Which biaxial strain in the (0001) plane gives WSi2 (P6_222) the wanted density

Finding the biaxial strain in the (0001) plane at which the density of WSi2 (P6_222) is 9.609 g/cm³, within 0.010 g/cm³, took several PW91 calculations in ABINIT 10.8.3, which I describe below. The settings open to us are 0, +0.8, +1.6 and +2.4 %, and no other values can be run.

To begin with I tried 0 %, which gave 9.702 g/cm³. The value so far was too high, and since stretching a crystal usually lowers its density, the next setting had to lie on the side that corrects this. I chose +0.8 %, which gave 9.602 g/cm³. Since this lies within the tolerance, the search was complete after two runs.